The task is to find the biaxial strain in the (001) plane at which KLaZr2O6 (I-42m) has a mean nearest-neighbour distance of 2.198 Å, within 0.001 Å. The calculations are carried out with PBEsol in VASP 6.6.1. The runs are restricted to -2.4, -1.2, 0, +1.2 and +2.4 %, and no other settings can be used.

The first run, at 0 %, gives 2.193 Å. The value so far is too low. Since stretching a crystal usually moves its atoms apart, the next setting should be +2.4 %, which gives 2.202 Å.

From a straight line through the two most recent points, the target lies near +1.3 %. At +1.2 %, the nearest available setting, the result is 2.198 Å. This result is close enough to the target, so no further runs are needed.